**Choosing the pressure that gives CoMo2 (fluorite) a wanted lattice parameter a**

This search concerns CoMo2 (fluorite) and its lattice parameter a. The target is 5.6511 Å, with a tolerance of 0.0030 Å. The setting to vary is the pressure, and the runs use PET-OMAD-S in UPET 0.3.1. We can run calculations at the following settings only: 0, 1.5, 3 and 6 GPa.

The first run is at 0 GPa. It gives 5.6790 Å. The last value was too high. It is known that pressure usually shortens the lattice parameters. We therefore try 1.5 GPa. With this setting the result is 5.6647 Å. A straight line through the two latest runs suggests about 2.9 GPa. The run is made at 3 GPa, the closest available setting. It gives 5.6500 Å. This value is close enough to 5.6511 Å. The search ends after three runs.

The runs described above are summarized in the next table. Their order is the order in which they were made.

| pressure (GPa) | a (Å) |
|---|---|
| 0 | 5.6790 |
| 1.5 | 5.6647 |
| 3 | 5.6500 |